**ZnO (zinc blende): setting the volume per atom by biaxial strain in the (001) plane**

Calculations with PBEsol, run in ABINIT, are used to find the biaxial strain in the (001) plane at which ZnO (zinc blende) has a volume per atom of 11.822 Å³ to within 0.005 Å³. No settings other than 0, +0.75, +1.5 and +2.25 % are available for calculation.

At 0 %, the first result is 11.756 Å³. Because stretching a crystal usually gives it more volume, a value that is too low points towards +0.75 %. That setting yields 11.787 Å³. Drawing a straight line through the last two results gives about +1.60 %, so the next run is at +1.5 %, the nearest setting. It gives 11.820 Å³. This is within the tolerance, so the search ends.

The complete set of runs, listed in the order performed, is as follows.

```
strain (%)	volume per atom (Å³)
0	11.756
0.75	11.787
1.5	11.820
```